The task in this exercise is to find the biaxial strain in the (001) plane that brings the effective hole mass of ZnH8Br2N4 (C2/m) to 1.626 mₑ, to within 0.006 mₑ, using PBEsol as implemented in VASP 6.6.1. Calculations are available only at the following settings: -1, 0, +1 and +2 %.

A first calculation at +1 % returns 1.664 mₑ.
So far the value is above the target. A second point at −1 % gives 1.739 mₑ.
Next, a straight line through the two latest points suggests about +2.0 %. The nearest available choice, +2 %, yields 1.627 mₑ.
That value lies close enough to the target of 1.626 mₑ, and the search stops after three runs.

Gathered in one place, the runs of this exercise are listed below in the sequence in which they were made.

\begin{tabular}{lr}
\hline
strain (\%) & hole mass (mₑ) \\
\hline
1 & 1.664 \\
-1 & 1.739 \\
2 & 1.627 \\
\hline
\end{tabular}